The task is to find, among 8 crystals that contain niobium, a crystal with an elastic constant C11 of 422 GPa, to within 20 GPa, calculating one candidate at a time with RPBE in SIESTA 5.4.2. To start with, this is the mean nearest-neighbour distance of each candidate from earlier calculations:

```
candidate  structure  mean nearest-neighbour distance (Å)
Na2TaNbO6     P4/mmm                                 2.16
HfNbC2        P4/mmm                                 2.29
TaNbC2        P4/mmm                                 2.25
HfNbCl6        Fm-3m                                 2.47
Cs2TaNbO6     P4/mmm                                 2.25
NbGe2Sn        P-4m2                                 2.63
TaNbAg2O6         R3                                 2.06
TiNbCl6        Fm-3m                                 2.43
```

So, going by earlier results for crystals that contain niobium, a larger mean nearest-neighbour distance mostly means a lower elastic constant C11, and that is how the candidate is chosen. The first calculation is for TiNbCl6, and the result is 113 GPa. The value is too low. The next choice is therefore Na2TaNbO6, which has a smaller mean nearest-neighbour distance of 2.16 Å, and its result is 410 GPa. So the search stops here, since this crystal is the one we were after, found after two runs.